The biaxial strain in its plane is sought at which the ionisation energy of MgCdH4O4 (single layer) comes to 4.195 eV, to within 0.010 eV. Runs use PBE with CP2K. The geometries were relaxed with r2SCAN prior to these calculations. Calculations are available only at 0, +1, +2 and +4 %.

A first calculation at 0 % yields 4.130 eV. A value below the target at the end of the range leaves only one direction open. The run with +2 % comes next and gives 4.248 eV. The last two results, joined by a straight line, point to about +1.1 %. At +1 %, the nearest setting, the result is 4.191 eV. The result lies within the tolerance, and the search stops here.

In the following table, the runs are listed in the order in which they were carried out.

```
strain (%),ionisation energy (eV)
0,4.130
2,4.248
1,4.191
```